A search over the share of Si replaced by Bi for a target density of states near the Fermi level of NiSi (P2_13)

At which share of Si replaced by Bi does NiSi (P2_13) attain a density of states near the Fermi level of 0.354 states/eV per atom within 0.001 states/eV per atom? I address this question with rev-vdW-DF2 in CP2K 2026.2. The geometries come from an earlier relaxation with PBEsol, not from the method used for the properties. Calculations were feasible at 0, 6.25, 12.5 and 25 % and at no other setting.

I start at 12.5 % and obtain 0.419 states/eV per atom. The value so far exceeds the target. To find the right direction, I make a second run at 25 % and find 0.458 states/eV per atom. The change moved away from the target. I therefore try 0 %, on the opposite side, and obtain 0.354 states/eV per atom. This matches the target of 0.354 states/eV per atom within the tolerance, so I stopped the search after three runs.

The following table collects these runs in the order I made them.

| share replaced (%) | DOS within 0.4 eV of the Fermi level (states/eV per atom) |
|---|---|
| 12.5 | 0.419 |
| 25 | 0.458 |
| 0 | 0.354 |